The question is which of 9 crystals that contain barium has a mean nearest-neighbour distance of 2.2420 Å, within 0.0300 Å. We calculate the mean nearest-neighbour distance with PBE+D3(BJ) in SIESTA, one candidate at a time. To guide the choice, the table gives the mean atomic mass of every candidate, which we already have.

```
candidate           mean atomic mass (u)
BaIF (P4/nmm)                       94.4
BaNaSrClO6 (F-43m)                  37.9
BaCaF4 (R-3m)                       42.2
Ba3ZnP2S (P4/mmm)                   81.6
BaS (rock salt)                     84.7
Ba2NaLiP2 (P-62m)                   61.1
Ba2InSbO6 (P4/mmm)                  60.7
BaNa2SnO4 (C2/m)                    45.8
K2BaSnO4 (C2/m)                     49.8
```

Within crystals that contain barium, earlier results link a higher mean atomic mass to a larger mean nearest-neighbour distance in most cases. This relation shapes the choice of candidates.

For the first candidate, Ba3ZnP2S, the result is 2.7373 Å. Since the value is too high, we picked Ba2InSbO6, which has a lower mean atomic mass of 60.7 u. The result is 2.2228 Å. This crystal is the one we were looking for, so the search stops here.